# Screening films that contain silicon for a specified ionisation energy

Among 10 films that contain silicon, we seek an ionisation energy of 6.630 eV, allowing a deviation of 0.100 eV. Calculations with PBEsol in VASP 6.6.1 proceed one candidate at a time.

Previous calculations provide the band gap of all candidates, and the following table summarizes them.

\begin{tabular}{lrrr}
\hline
candidate & crystal structure & film & band gap (eV) \\
\hline
CdSiCS(11-20) & P3m1 & 6.7 Å & 0.996 \\
Si3GeSn2(100) & Imm2 & 4.1 Å, H-capped & 1.356 \\
SiGe3(11-20) & P3m1 & 9.9 Å, H-capped & 1.074 \\
SiO2(0001) & P3\_221 & 5.4 Å & 3.510 \\
Zn2SiO4(110) & I-42d & 7.5 Å & 2.337 \\
SiGe5C6(10-10) & P31m & 9.5 Å & 0.364 \\
Al2Si2O7(001) & C2/c & 8.8 Å & 4.746 \\
ZrSi3O8(010) & Cmmm & 9.5 Å & 2.232 \\
TiSiO4(001) & P2\_1 & 4.8 Å & 0.975 \\
Cu2SiSeS2(010) & Imm2 & 22.0 Å & 0.329 \\
\hline
\end{tabular}

For films that contain silicon, previous results indicate that band gap and ionisation energy mostly rise together, so that a larger band gap points to a higher ionisation energy. This serves as a guide in the search. For Si3GeSn2(100), our first candidate, the calculation yields 4.848 eV. Too low a value calls for a larger band gap. With 3.510 eV, SiO2(0001) fits, and its calculation yields 8.274 eV. Drawing a straight line through the two latest results, we expect the target at a band gap of roughly 2.476 eV. Zn2SiO4(110), with 2.337 eV, lies nearest among the rest. It yields 7.668 eV. We are above the target and move to ZrSi3O8(010), whose band gap of 2.232 eV is smaller. This gives 6.680 eV. ZrSi3O8(010) meets the target with 6.680 eV, after four runs.